**The biaxial strain in the (001) plane at which RbI (CsCl type) attains a prescribed maximum zone-centre phonon frequency without LO shift**

For RbI (CsCl type), the biaxial strain in the (001) plane is to be found at which the maximum zone-centre phonon frequency without LO shift equals 57 cm⁻¹ within 1 cm⁻¹. To this end, a series of calculations is performed in GPAW with r2SCAN. Runs were possible at -2, -1, 0, +1 and +2 % only, and the discussion below is confined to these settings.

The first calculation, at 0 %, gives 64 cm⁻¹. The result is too high. Since one run alone does not indicate the direction in which to proceed, a further calculation follows at -1 %, which yields 67 cm⁻¹. The straight line defined by the last two results crosses the target at roughly +2.3 %. The run at +2 %, the nearest setting, gives 57 cm⁻¹. As this value is within the tolerance of the target, the search is concluded, having required three runs in total.